For Sc2SiGeO7 (Cm), the biaxial strain in the (001) plane giving an in-plane stress of -3.411 GPa within 0.300 GPa is located with rigid-ion Morse calculations in LAMMPS. Only -1.6, -0.8, +0.8 and +1.6 % are supported as settings for new runs.

The first run, at -0.8 %, gives -1.708 GPa. It is known that more stretching needs more tensile stress. With the current value too high, -1.6 % was therefore chosen next, and -3.510 GPa was obtained. The target of -3.411 GPa is thus met within the tolerance, and the search is concluded after two runs. From interpolation between the runs, about -1.556 % would give exactly -3.411 GPa.